Here we have 10 sheets that contain sulfur, and we want the one whose ionisation energy is 6.48 eV, within 0.06 eV. We'll compute ionisation energy candidate by candidate with PBE0@PBE in GPAW. All structures had already been relaxed with PBE before these calculations. Let's start from what we have: the band gap of every candidate, known from earlier calculations.

```
candidate      band gap (eV)
Bi2Sb2Te2SeS3          1.380
HfPt2S6                3.087
Sb4SeS5                1.726
Sn2SeS3                2.662
Hf3TeSe2S3             2.211
Ge4TeS3                2.376
Ga3Se2S                3.446
SnS2                   3.084
ZrHfPtS6               2.850
Zr2HfS6                2.893
```

Earlier results for sheets that contain sulfur show that those with a larger band gap mostly have a higher ionisation energy. We can use that to guide the choice.

First up is ZrHfPtS6: 7.19 eV. The value being too high, the search turns to Hf3TeSe2S3, which has a smaller band gap (2.211 eV). Its calculated value is 6.45 eV. This one meets the target of 6.48 eV within the tolerance, which makes it the crystal we were after.